# Which of the films with (11-20) faces reaches the wanted ionisation energy

This search goes through 16 films with (11-20) faces until one reaches an ionisation energy of 6.1 eV within 0.1 eV. Calculations use LDA in CP2K 2026.2, one candidate at a time. The table lists the band gap of each candidate, taken from earlier calculations.

\begin{tabular}{lrrr}
\hline
candidate & crystal structure & film & band gap (eV) \\
\hline
Al5Ga3B2N10(11-20) & – & 8 Å, B at the surface & 2.16 \\
SiGe(11-20) & wurtzite & 3.9 Å, H-capped & 3.14 \\
CdZnS2(11-20) & P3m1 & 3.9 Å & 2.68 \\
ZnHgSe2(11-20) & R3m & 4.1 Å & 1.74 \\
CdPbSeS(11-20) & R3m & 6.0 Å & 1.23 \\
ScZnAlO4(11-20) & R3m & 4.9 Å & 2.49 \\
Si2Ge(11-20) & P3m1 & 3.9 Å, H-capped & 2.16 \\
Cd2SeS(11-20) & P3m1 & 6.3 Å & 1.85 \\
AlGaSbP(11-20) & R3m & 4.1 Å & 1.66 \\
Ge3Pb2Te5(11-20) & – & 10 Å, Pb at the surface & 0.23 \\
Al2CS(11-20) & R3m & 6.9 Å & 1.06 \\
CdSnAs2(11-20) & R-3m & 4.0 Å & 1.12 \\
GaInSbP(11-20) & P3m1 & 8.4 Å & 0.93 \\
Pb3SeS2(11-20) & P-3m1 & 8.4 Å & 1.02 \\
CdGeTe2(11-20) & – & 8 Å, Cd at the surface & 0.59 \\
AlGaB2N4(11-20) & P3m1 & 7.2 Å & 2.17 \\
\hline
\end{tabular}

Earlier results for films with (11-20) faces show that those with a larger band gap mostly have a higher ionisation energy. This guides the choice of the next candidate.

For CdSnAs2(11-20), the first candidate, the calculated ionisation energy is 5.2 eV.

The result is below the target. We move to a larger band gap and try CdZnS2(11-20) (2.68 eV), which gives 6.4 eV.

Joining the last two results by a straight line gives a band gap of about 2.29 eV. AlGaB2N4(11-20), with 2.17 eV, is nearest among those left and yields 5.3 eV.

A linear estimate from the last two results points to a band gap near 2.54 eV. The closest remaining candidate is ScZnAlO4(11-20), at 2.49 eV, with a result of 6.1 eV.

This crystal matches the target of 6.1 eV, and the search ends after four runs.